# The uniaxial stress of Ga2InN3 (P-3m1) versus the strain along [11-20] under uniaxial stress, and where it meets the target

The question is at which strain along [11-20] under uniaxial stress the uniaxial stress of Ga2InN3 (P-3m1) reaches 5.28 GPa, within 0.60 GPa. I answered it with calculations using PET-OMat-S+D3(BJ) in UPET. Keep in mind that calculations could only be done for -2, -1, +1 and +2 %.

A first run at +1 % yields 2.87 GPa.

Given that more stretching needs more tensile stress and that the result is too low, +2 % is next. That run returned 5.24 GPa. With that, the target is met within tolerance and no further runs are needed.